The aim here is to find the biaxial strain in the (001) plane at which TlSbO2 (P4mm) has a static permittivity of 19.0, within 0.1. The static permittivity was calculated with PBE+D3(BJ) in VASP. The setting can take only the values -2.25, -1.5, -0.75 and 0 %, and no other values were available for the calculations.

At -2.25 %, the first calculation yields 16.2. Because the first run was made at an extreme setting and its value came out too low, the search can move in one direction only. With -1.5 %, the result is 17.0. The linear estimate based on the last two runs is about +0.37 %. At 0 %, the nearest setting available, the result is 19.0. This is within the tolerance, so the search is complete.